**Finding the strain along [001] under uniaxial stress that gives SiGe2Sn (Pm) a set uniaxial stress**

At which strain along [001] under uniaxial stress would the uniaxial stress of SiGe2Sn (Pm) come to 2.2 GPa, within 0.2 GPa? We answered this with PBEsol runs in GPAW. Runs were possible only at -2, -1, +1 and +2 %.

A first run at +1 % gave 1.2 GPa. The result so far was too low. It is known that more stretching needs more tensile stress, so +2 % was chosen next and gave 2.3 GPa. The value was within the tolerance, which ended the search.